Task: find the thickness of a film with (11-20) faces at which the mean nearest-neighbour distance of Si3Ge2SnC2 (P3m1) reaches 2.080 Å within 0.003 Å, using r2SCAN calculations in the unnamed code. The calculations can be run at 3.6, 5.4, 7.2 and 9 Å and at no other setting.

The run at 7.2 Å comes out at 2.070 Å.

This is too low. To find the direction, a second run at 9 Å gives 2.081 Å.

This is within the tolerance of the target, so the search ends.